Calculations with LDA in VASP, one candidate at a time, are to find which of 9 crystals that contain titanium has a formation energy of -0.549 eV/atom within 0.060 eV/atom.

Each candidate's mean atomic mass, known beforehand, is given below.

```
candidate      structure  mean atomic mass (u)
Ca2LiLaTi4O12     I4/mmm                    30
Sr2TiNbSe6         P-3m1                    79
Ti2SiGe            P-6m2                    49
Ti2Co3Ir3           R-3m                   106
TiCo6Si2Ge4        P-6m2                    58
Ti2Ta2P3N         I4/mmm                    71
Sr2TiMnS6          Fm-3m                    47
HfTi2CN2            P3m1                    52
TiIn2CoO6          P-6m2                    43
```

Since earlier results for crystals that contain titanium mostly pair a higher mean atomic mass with a higher formation energy, the search is steered accordingly.

Starting with Sr2TiNbSe6, the result is -1.317 eV/atom.

Since the result is too low, Ti2Co3Ir3 is taken next, with its higher mean atomic mass of 106 u. It gives -0.514 eV/atom.

The crystal sought is thus found, its value meeting the target of -0.549 eV/atom within the tolerance.